## Searching crystals of space group P3m1 for a target minimum optical phonon frequency

Among 10 crystals of space group P3m1, the crystal with a minimum optical phonon frequency of 169.26 cm⁻¹, within 5.00 cm⁻¹, was searched for by calculating candidates individually with PBEsol in VASP 6.6.1. Earlier calculations provide the bulk modulus of each candidate. These are collected in the following table.

| candidate | bulk modulus (GPa) |
|---|---|
| Si2Sn | 69 |
| Si11Sn | 86 |
| Al2BAs2P | 88 |
| Al2GaSb3 | 53 |
| TaVN | 266 |
| Al2BiAs | 54 |
| WMoB | 288 |
| HfNbW2N4 | 345 |
| YZnAgP2 | 95 |
| Cd3HgTe2Se2 | 46 |

In previous work on crystals of space group P3m1, crystals with a higher bulk modulus were found for the most part to have a higher minimum optical phonon frequency. This observation informed the order in which candidates were examined.

WMoB was calculated first, with a minimum optical phonon frequency of 177.39 cm⁻¹. The result lies above the target. The next candidate, TaVN, has a lower bulk modulus (266 GPa) and gave 168.71 cm⁻¹. This crystal thus satisfies the target of 169.26 cm⁻¹ and concludes the search.